Which of 8 crystals of three elements has a longitudinal speed of sound of 5.7 km/s, within 0.2 km/s, is determined by calculating the longitudinal speed of sound of one candidate at a time with PBEsol in the unnamed code. The table below lists the volume per atom of each candidate, taken from earlier calculations.

| candidate | structure | volume per atom (Å³) |
|---|---|---|
| ThCo2Si2 | I4/mmm | 15.24 |
| VSiO4 | I4_1md | 8.73 |
| Mo2GeC | P-6m2 | 12.69 |
| Ga2GeTe | I-42d | 26.26 |
| GaFeCo2 | Heusler | 11.19 |
| Y2HfB6 | R-3m | 11.07 |
| Al2SiO5 | Cmcm | 9.29 |
| VWB4 | Pmma | 8.21 |

Among crystals of three elements, a larger volume per atom has in earlier results mostly gone with a lower longitudinal speed of sound, and the choice is made accordingly. The first calculation, for VSiO4, gives 10.2 km/s. Since the value exceeds the target, the search moves to a larger volume per atom and takes ThCo2Si2 (15.24 Å³). Its result is 5.6 km/s. The value is within the tolerance of the target, so this is the crystal that was looked for, and two runs were needed.